### Target density for TiSi2O6 (C2): search over pressure

This search targets a density of 2.85 g/cm³, within 0.04 g/cm³, for TiSi2O6 (C2), varying the pressure. All runs use PBE in Quantum ESPRESSO 7.5. Runs can be performed at 0, 2.5, 5, 7.5 and 10 GPa, and at no other setting.

Run 1 is made at 10 GPa and gives 3.13 g/cm³.

It is known that pressure raises the density. As the value was too high, the search moved to 7.5 GPa, and the result was 3.00 g/cm³.

Linear estimation from the last two runs places the target near 4.6 GPa. The closest available setting, 5 GPa, gives 2.85 g/cm³.

This meets the target within the tolerance. In total, three runs were needed.